### Candidates among crystals of space group Cm for a wanted minimum direct gap

The target was a minimum direct gap of 4.8 eV, within 0.1 eV. The candidates were 12 crystals of space group Cm. I calculated one at a time, with TASK in GPAW. Before these runs, the structures were relaxed with a different method, PBEsol.

The mean atomic mass is already known for every candidate. Here it is:

```
candidate    mean atomic mass (u)
ScAlGaInO6                   35.2
Ag2HgSiTe3S                 107.4
Mg2ZnHgTe4                  103.1
AlGa3O6                      33.2
Mg2ZnHgS4                    55.4
Au2HgSiTe3S                 129.7
ZnPbS2                       84.2
Al3GaP4                      34.3
Mg2ZnHgSe4                   78.8
Cu2HgSiTe3S                  96.3
Ga4SbAsP2                    67.2
Li2HgSiTe3S                  82.2
```

For crystals of space group Cm, earlier results show a clear trend. A higher mean atomic mass usually means a smaller minimum direct gap. So I picked candidates with that in mind.

1. The first candidate was Au2HgSiTe3S. Its minimum direct gap came out at 0.8 eV.
2. Too low. Next was ScAlGaInO6, with a lower mean atomic mass of 35.2 u. The result was 4.8 eV.

That matches 4.8 eV within the tolerance. This is the one. It took two runs.